For ZrAlC2 (P4/mmm), the thickness of a film with (110) faces is sought at which the mean nearest-neighbour distance equals 2.164 Å to within 0.002 Å. The runs were made in CP2K with LDA. Runs are possible at 4.6, 6.8, 9.1 and 11.4 Å and at no other settings.

A first run was made at 6.8 Å, giving 2.138 Å. The result is too low. Since one run does not show which way to go, a second run was made at 11.4 Å, giving 2.163 Å. The tolerance is met, so the search is ended here.